The question is which share of Ge replaced by C gives Si8Ge3Sn (Cm) a mean nearest-neighbour distance of 2.136 Å, with a tolerance of 0.020 Å. PBE calculations in the unnamed plane-wave code settle it. Runs are restricted to 0, 33.3, 66.7 and 100 %, and the search is confined to these settings.

First, 100 %: the run gives 2.058 Å. The search began at the limit of the available settings, and the result there was too low. With only one direction left open, the next run took 66.7 % and returned 2.137 Å.

This meets the target. The answer is 66.7 %, with 2.137 Å, found in two runs. An exact 2.136 Å would lie at roughly 67.1 %, interpolating between the runs.